**Which of the crystals that contain vanadium has the wanted mean nearest-neighbour distance**

This search covers 15 crystals that contain vanadium. The target mean nearest-neighbour distance is 1.98 Å, with a tolerance of 0.02 Å. One candidate at a time is calculated with MACE-MPA-0+D3(BJ), using MACE 0.3.16. For every candidate, the mean atomic mass is known beforehand. The following table gives it.

| candidate | structure | mean atomic mass (u) |
|---|---|---|
| LuV2BiO8 | I-4 | 51 |
| NbVO5 | Cm | 32 |
| TaNbV2Se10 | Cm | 83 |
| Li2TaVO6 | R3 | 34 |
| NbVO5 | Pnma | 32 |
| HfVO4 | P-4m2 | 49 |
| Li2TaVO6 | R-3 | 34 |
| BiVO4 | I4_1/a | 54 |
| VCu3Se2S2 | Cmm2 | 58 |
| MgV2O6 | Amm2 | 25 |
| TaVO5 | I4mm | 45 |
| V2Zn2O7 | C2/m | 31 |
| TaVSe5 | Pm | 90 |
| CaTaVO6 | F-43m | 41 |
| MgTaVO6 | Amm2 | 39 |

Among crystals that contain vanadium, a higher mean atomic mass mostly goes with a larger mean nearest-neighbour distance. Earlier results show this. We use it to choose the next candidate. The first candidate is Li2TaVO6 (R3). Its mean nearest-neighbour distance comes out at 1.88 Å. This result is too low. A crystal with a higher mean atomic mass is tried next. That is TaVO5, with a mean atomic mass of 45 u. It gives 1.82 Å. Against the rule of thumb, TaVO5 moved the value away from the target. The mean atomic mass is therefore not the only thing that matters. The search proceeds. Since the result is too low, the next candidate has a higher mean atomic mass. It is VCu3Se2S2, whose mean atomic mass is 58 u. The calculation gives 2.27 Å. This is above the target. A lower mean atomic mass should help. HfVO4 has a mean atomic mass of 49 u, and its result is 1.99 Å. This is within the tolerance of the target. This crystal is the one we were looking for.